# Finding the strain along [001] under uniaxial stress at which Na2Te (antifluorite) has a desired volume per atom

To establish the strain along [001] under uniaxial stress at which the volume per atom of Na2Te (antifluorite) equaled 31.393 Å³ to within 0.020 Å³, a series of PBEsol calculations was run in GPAW 26.7.0. Only the settings -3, -2, -1 and 0 % were available for the calculations.

The starting point was -1 %, with a result of 31.534 Å³.

The value obtained so far was too high. Since stretching a crystal usually gives it more volume, the search moved to -3 %, which gave 31.254 Å³.

Drawing a straight line through the last two points gave an estimate of about -2.0 %. The nearest available setting was -2 %, which gave 31.394 Å³.

This value fell within the tolerance, so the search was concluded after three runs.

All runs described above are listed below in the order in which they were carried out.

```
strain (%)	volume per atom (Å³)
-1	31.534
-3	31.254
-2	31.394
```